Search among crystals of space group P4/mmm for a target density of states near the Fermi level

Target: density of states near the Fermi level of 0.443 states/eV per atom, tolerance 0.030 states/eV per atom. Candidates: 10 crystals of space group P4/mmm. Method: r2SCAN. Program: Quantum ESPRESSO 7.5. Calculations are made one candidate at a time. Prior to these calculations, all structures were relaxed with PBE. The mean atomic mass of each candidate is already known and is listed below.

```
candidate  mean atomic mass (u)
NbCo2Ni                   67.37
MnFePd2                   80.91
MnFePt6                  160.16
TiNbN2                    42.20
NbAlCo2                   59.44
CoNiB2                    34.81
ZrTiN2                    41.78
Fe2CoNi                   57.33
TiNb3Ru4                  91.36
ZnNi                      62.04
```

Earlier results for crystals of space group P4/mmm show that those with a higher mean atomic mass mostly have a higher density of states near the Fermi level. This guides the choice of candidates.

1. For CoNiB2, the first crystal calculated, the density of states near the Fermi level comes out as 0.324 states/eV per atom.
2. The value is too low. ZrTiN2, with its higher mean atomic mass of 41.78 u, is calculated next and yields 0.413 states/eV per atom.

This crystal meets the criterion, which concludes the search.